### Selection from crystals that contain boron on the basis of mean nearest-neighbour distance

We require a crystal, from 11 crystals that contain boron, whose mean nearest-neighbour distance is 2.027 Å (tolerance 0.030 Å). Each candidate is calculated in turn with Quantum ESPRESSO at the revPBE level.

Known values of mean atomic mass for the candidates are as follows.

| candidate | structure | mean atomic mass (u) |
|---|---|---|
| BN | zinc blende | 12.4 |
| Cr6SiSnB | P-6 | 52.2 |
| B4AsN3 | P-43m | 20.0 |
| BN | wurtzite | 12.4 |
| VAlB4 | Pmmm | 20.2 |
| NbB2 | P6/mmm | 38.2 |
| NbAlB4 | Pmmm | 27.2 |
| BAs | zinc blende | 42.9 |
| B3SbAsP | P3m1 | 43.3 |
| B2AsN | P-4m2 | 27.6 |
| HfB | rock salt | 94.7 |

The selection draws on earlier results for crystals that contain boron, in which a higher mean atomic mass has mostly been accompanied by a larger mean nearest-neighbour distance. We began with Cr6SiSnB, which gives 2.311 Å. The value exceeds the target. We therefore moved to B2AsN, whose mean atomic mass is lower at 27.6 u, and obtained 1.792 Å. The straight line through the two latest results meets the target at a mean atomic mass of about 38.7 u. Among the remaining crystals NbB2, with 38.2 u, is closest, and its result is 2.015 Å. This is the crystal sought, and the search ends after three runs.